Selecting one of the crystals of space group Cmmm by density

Among 14 crystals of space group Cmmm, I searched for one with a density within 0.4 g/cm³ of 5.1 g/cm³, calculating the candidates one at a time with PBEsol in VASP 6.6.1.

The known mean atomic mass of the candidates is as follows.

| candidate | mean atomic mass (u) |
|---|---|
| VCr | 51 |
| VMo | 73 |
| BaSr | 112 |
| Hf3TiO8 | 59 |
| TiSi3O8 | 22 |
| TiNb | 70 |
| WMo | 140 |
| NbW | 138 |
| MgW | 104 |
| VW | 117 |
| TiTa | 114 |
| NaAg2H3 | 40 |
| Ti3SiO8 | 25 |
| KSi2Sb3 | 77 |

For crystals of space group Cmmm, earlier results indicate that a higher mean atomic mass mostly goes with a higher density, and I chose the candidates with this in mind.

1. The first candidate is VCr, and its density comes out as 7.2 g/cm³.
2. Since the result is too high, the next candidate has a lower mean atomic mass. I chose Ti3SiO8 (25 u), which gives 4.3 g/cm³.
3. A straight line through the last two results puts the target at a mean atomic mass of about 32 u. Of the remaining candidates, NaAg2H3 comes closest (40 u), and it gives 5.3 g/cm³.

This meets the target: NaAg2H3 gives 5.3 g/cm³, after three runs in all.